Out of 14 films with (010) faces that contain tin, we look for one with a surface energy of 0.30 J/m², within 0.05 J/m², and compute the surface energy one candidate at a time with PBE in the unnamed plane-wave code. We know the mean nearest-neighbour distance of every candidate from earlier calculations. The table shows them.

```
candidate        crystal structure    film  mean nearest-neighbour distance (Å)
VSn2(010)                     Fddd   4.7 Å                               2.5883
Cu3AuSn4(010)                 C2/m   6.4 Å                               2.6359
PtSi2SnC2(010)                Imm2   6.5 Å                               1.9740
SnSiO4(010)                   Cmmm  16.3 Å                               1.8598
HfSnO4(010)                   Cmmm   6.9 Å                               2.0093
Ge2Sn2C(010)                    Cm   7.9 Å                               2.3015
GeSnSb2Te5(010)                 Cm  12.4 Å                               2.8425
SiGeSnN4(010)               P2_1/m   7.9 Å                               1.7886
Si2Ge3Sn2C(010)                 Cm   3.9 Å                               2.2350
SnPbTe2(010)                  C2/m   4.6 Å                               3.0038
Si3Ge4Sn2C(010)                 Cm   7.8 Å                               2.2637
AuPtSn8(010)                  C222   5.9 Å                               2.8064
CuSn4(010)                    Ccce   6.0 Å                               2.7610
CuAuSn2(010)                  Imm2  16.0 Å                               2.6724
```

Here the mean nearest-neighbour distance helps us. For films with (010) faces that contain tin, earlier results show that a larger mean nearest-neighbour distance mostly means a lower surface energy, so we pick candidates accordingly. First up is HfSnO4(010). It comes out at 0.88 J/m². The result is above the target, so we go for a larger mean nearest-neighbour distance. With VSn2(010), at 2.5883 Å, we get 0.88 J/m². That is too high, so we pick a crystal with a larger mean nearest-neighbour distance: SnPbTe2(010), at 3.0038 Å, which gives 0.16 J/m². A straight line through the last two results aims at a mean nearest-neighbour distance near 2.9230 Å. So we run GeSnSb2Te5(010), whose mean nearest-neighbour distance of 2.8425 Å is the closest left, and get 0.11 J/m². Here GeSnSb2Te5(010) pulls us away from the target, contrary to what mean nearest-neighbour distance suggests. So mean nearest-neighbour distance is not all that matters, and we continue. Since we're below the target, we try CuAuSn2(010), with its smaller mean nearest-neighbour distance of 2.6724 Å. It gives 0.90 J/m². A straight line through the last two results puts the target at a mean nearest-neighbour distance of about 2.8016 Å. Of the crystals left, AuPtSn8(010) comes nearest, at 2.8064 Å, and gives 0.25 J/m². This crystal fits 0.30 J/m², and the search ends here after six runs.